Adjusting the biaxial strain in the (0001) plane to set the minimum direct gap of GaSe (P6_3/mmc)

Using PBE in Quantum ESPRESSO 7.5, we look for the biaxial strain in the (0001) plane at which the minimum direct gap of GaSe (P6_3/mmc) equals 1.17 eV to within 0.03 eV. The crystal structures had been relaxed with PBE+D3(BJ) before these calculations. Only the settings -2.25, -1.5, -0.75 and 0 % can be computed, and the search is restricted to these values.

At 0 %, the first calculation gives 0.81 eV.

Since the first run, at the very edge of the range, fell short of the target, the search could only move one way. The run at -0.75 % followed and returned 0.99 eV.

A straight line through the last two runs reaches the target at about -1.50 %. The nearest available setting is -1.5 %, which gives 1.16 eV.

That is close enough to the target of 1.17 eV, and the search stops after three runs.

All runs from this section are summarised below, listed in the order in which they were done.

<table>
<tr><th>strain (%)</th><th>minimum direct gap (eV)</th></tr>
<tr><td>0</td><td>0.81</td></tr>
<tr><td>-0.75</td><td>0.99</td></tr>
<tr><td>-1.5</td><td>1.16</td></tr>
</table>